Calculations with LDA, run in SIESTA 5.4.2, were used to find the pressure that brings the lattice parameter a of CuSn3 (C2/m) to 6.735 Å, allowing a deviation of 0.007 Å. For this question the available runs cover 0, 2, 4 and 6 GPa only.

A first calculation at 4 GPa returns 6.688 Å. The value so far is too low, and since pressure usually shortens the lattice parameters, the next setting to try is 0 GPa, which gives 6.792 Å. By a linear estimate from the last two runs, the target should lie near 2.2 GPa. Using the closest available setting, 2 GPa, gives 6.735 Å. The result lies within the allowed deviation from the target, so the search ends after three runs.